Crystals that contain germanium and their mean nearest-neighbour distances: finding a match

We're looking among 13 crystals that contain germanium for one with a mean nearest-neighbour distance of 2.49 Å, give or take 0.03 Å. Each candidate is calculated with PBEsol in VASP 6.6.1, one after the other.

Here's the mean atomic mass of each candidate, known before we start.

| candidate | mean atomic mass (u) |
|---|---|
| Si7GeSnC3 (Cm) | 35.3 |
| Zn2GeSnP4 (I-4) | 55.7 |
| Ga2GeTe4 (R-3m) | 103.2 |
| Ta4GeSnC4 (P3m1) | 96.3 |
| Si3Ge3PbC (Pmm2) | 65.2 |
| VCo2Ge (Heusler) | 60.4 |
| Sc2ZnGeO6 (P4/mmm) | 32.4 |
| BaGe2O5 (P-1) | 45.3 |
| HfSiGeSnO8 (C2) | 43.8 |
| Fe6SiGe (P4/mmm) | 54.5 |
| ZrTi2TaSi4Ge4 (C222) | 64.2 |
| Ni8Si6GeSn (Amm2) | 51.8 |
| VWGe4 (P4/mmm) | 87.6 |

We can lean on what is known for crystals that contain germanium. There, those with a higher mean atomic mass have mostly shown a larger mean nearest-neighbour distance, and this guides the choice.

First we calculate Ni8Si6GeSn. The result is 2.33 Å. The result is below the target, so we pick a crystal with a higher mean atomic mass, namely ZrTi2TaSi4Ge4 at 64.2 u, and get 2.59 Å. A linear estimate from the last two results points to a mean atomic mass of roughly 59.4 u. So we take VCo2Ge, whose mean atomic mass is 60.4 u, and get 2.46 Å. This is close enough to the target of 2.49 Å, so the search can stop with this crystal.